Using LAMMPS 22 Jul 2025 with rigid-ion Morse, we calculate the surface energy of 15 films with (110) faces that contain oxygen one at a time, until one reaches 0.960 J/m² within 0.060 J/m². For each candidate, the mean nearest-neighbour distance from earlier calculations is as follows.

```
candidate      crystal structure    film  mean nearest-neighbour distance (Å)
ZrSiO4(110)             I4_1/amd   7.0 Å                               1.6952
Zn2GeO4(110)               I-42d  10.1 Å                               1.7734
Al2O3(110)                  C2/m  11.3 Å                               1.7112
SnSiO4(110)             I4_1/amd   7.0 Å                               1.6953
SrO(110)               rock salt   9.1 Å                               2.5295
Ca4ZnO5(110)                I4/m  21.1 Å                               2.2406
Li2GeO3(110)              Cmc2_1   9.5 Å                               1.7762
MgZnO2(110)               P4/mmm  17.0 Å                               2.0967
GeO2(110)                 rutile  15.9 Å                               1.8469
ZrTiO4(110)                 C2/m   3.6 Å                               1.8987
NiO(110)               rock salt   5.8 Å                               2.0156
BaSrO2(110)               P4/mmm   5.4 Å                               2.6012
Sr2SnO4(110)                Cmce   5.2 Å                               2.1270
ZnO(110)             zinc blende   9.7 Å                               1.9296
Ca2Ge3O8(110)               C2/m  15.4 Å                               1.8749
```

Among films with (110) faces that contain oxygen, a larger mean nearest-neighbour distance has mostly gone with a lower surface energy in earlier results, and the search uses this as a guide. For NiO(110), the first candidate, the result is 2.054 J/m². Too high. Moving to a larger mean nearest-neighbour distance, we try BaSrO2(110) (2.6012 Å) and get 0.553 J/m². The linear estimate from the last two results is a mean nearest-neighbour distance of about 2.4424 Å. SrO(110), with 2.5295 Å, is nearest among those left and gives 1.090 J/m². After three runs, no untried candidate has a mean nearest-neighbour distance between 2.5295 Å and 2.6012 Å, which is the range where the results and the search rule place the wanted crystal. Closest was SrO(110), with 1.090 J/m².